# Identifying a crystal with a given formation energy among crystals that contain molybdenum

We sought to identify which of 10 crystals that contain molybdenum has a formation energy of 0.25 eV/atom, to within 0.03 eV/atom, by calculating the formation energy of one candidate at a time with PBEsol in Quantum ESPRESSO. The candidates and their known mean atomic masses are listed in the table below.

| candidate | mean atomic mass (u) |
|---|---|
| WMoN2 (Pmm2) | 76.95 |
| TaNbMo2 (Heusler) | 116.44 |
| NbMoN2 (Cm) | 54.22 |
| Ta2Mo2CN3 (C2/m) | 75.98 |
| AgMo7 (C2/m) | 97.44 |
| W3MoSi8 (Immm) | 72.68 |
| Nb2Mo2Si5Ge3 (Amm2) | 61.34 |
| YInMoSiS8 (I-4m2) | 48.69 |
| NbMo3N4 (P-3m1) | 54.60 |
| NbAlMo2 (P4/mmm) | 77.95 |

In previous work on crystals that contain molybdenum, crystals with a higher mean atomic mass were found for the most part to have a higher formation energy. This observation informed the order in which candidates were examined. NbAlMo2 was calculated first, with a formation energy of −0.05 eV/atom. The result lies below the target. The next candidate, AgMo7, has a higher mean atomic mass (97.44 u) and gave 0.24 eV/atom. This crystal thus satisfies the target of 0.25 eV/atom and concludes the search.